For PbTe (rock salt), the biaxial strain in the (001) plane giving a band gap of 1.011 eV (within 0.020 eV) is determined by G0W0@PBE calculations in VASP 6.6.1. Before the calculations, each structure was relaxed with PBEsol. Results can be obtained for -3, -1.5, 0, +1.5 and +3 %, but not for intermediate or other settings.

The first run, at 0 %, gives 1.059 eV. The result exceeds the target, but one run cannot show the direction. A second run, at +3 %, yields 1.098 eV. A straight line through the two latest results meets the target near -3.7 %, so -3 % is run next. It gives 0.846 eV. Between -3 % and 0 % the target is crossed, so -1.5 % comes next and yields 0.978 eV. No available setting reaches the target of 1.011 eV within tolerance. The results for the neighbouring settings -1.5 % and 0 % bracket it, but neither is close enough. The closest is -1.5 %, with 0.978 eV, and a straight line between the two results reaches the target at about -0.9 %.